### HfSi3O8 (C2): setting the uniaxial stress by means of strain along [001] under uniaxial stress

At which strain along [001] under uniaxial stress does HfSi3O8 (C2) attain a uniaxial stress of 0.47 GPa, within a tolerance of 0.06 GPa? Calculations with PET-OMAD-S in UPET 0.3.1 are used to answer this. Calculations are available only at the following settings: -1.6, -0.8, +0.8 and +1.6 %.

The search begins at -1.6 %, where the result is -0.49 GPa. With the value too low, the relation that more stretching needs more tensile stress determines the side on which to continue. The run at +0.8 % returns 0.29 GPa.

A linear estimate based on the last two results places the target near +1.35 %. The run is made at the closest available setting, +1.6 %, and yields 0.57 GPa. For the neighbouring settings +0.8 % and +1.6 %, the calculated values enclose the target of 0.47 GPa. Neither is within the tolerance, so the search closes without a result. The closest value, 0.57 GPa, belongs to +1.6 %, and a linear estimate places the target near +1.31 %.